Which of 12 sheets that contain iron has an energy above the bulk of 0.562 J/m², to within 0.010 J/m²? Calculations with rVV10 in the unnamed code, one candidate at a time, answer this.

The table below lists the mean nearest-neighbour distance for each candidate, taken from earlier calculations.

```
candidate,form,mean nearest-neighbour distance (Å)
FeI2,3 layers,2.8461
FeS,single layer,2.1849
MnFePBr,4 layers,2.3427
FePTe3,single layer,2.5214
Fe2P2Se3S3,2 layers,2.2065
MnFeP2Te6,single layer,2.5416
MnFeCl4,2 layers,2.5087
FeSn2C6N6,2 layers,1.3661
FeCl3,single layer,2.4131
CdFeBr4,2 layers,2.6915
TiFeI6,single layer,2.7917
FeNiI4,single layer,2.7883
```

In earlier work on sheets that contain iron, the energy above the bulk has generally been lower where the mean nearest-neighbour distance is larger, so we pick candidates with that in mind.

The search begins with FeNiI4, giving 0.301 J/m².

Too low, then, so we look for a smaller mean nearest-neighbour distance and pick FeS (2.1849 Å). The result is 0.469 J/m².

This is below the target, so we move to a crystal with a smaller mean nearest-neighbour distance, namely FeSn2C6N6 (1.3661 Å), which gives 0.565 J/m².

This crystal is the one sought, which ends the search after three runs.